**Target formation energy among crystals of space group Imm2**

Which of 9 crystals of space group Imm2 has a formation energy of −0.2961 eV/atom, within 0.0300 eV/atom? Candidates are calculated one at a time with SevenNet-l3i5 in SevenNet 0.13.0. The volume per atom of every candidate is known from earlier calculations and is listed below.

```
candidate   volume per atom (Å³)
FeCoNiSi6                  12.84
Zn3TeSe2                   25.50
SrCaRu2O6                  12.23
SiGe                       21.97
Si3Ge7                     22.60
TiCoRuSi6                  14.59
BaAl2In2                   27.22
Ga3As2P                    22.65
Sc2AlIn2N5                 11.67
```

Within crystals of space group Imm2, candidates with a larger volume per atom have mostly shown a higher formation energy in earlier results, which directs the selection.

Run 1: SrCaRu2O6, giving −1.7660 eV/atom.

This is too low, so the next candidate has a larger volume per atom: Zn3TeSe2, with 25.50 Å³. It gives −0.6251 eV/atom.

Since the value is too low, the next candidate is BaAl2In2, whose volume per atom is larger (27.22 Å³). Result: −0.3060 eV/atom.

This crystal is the match, found after three runs.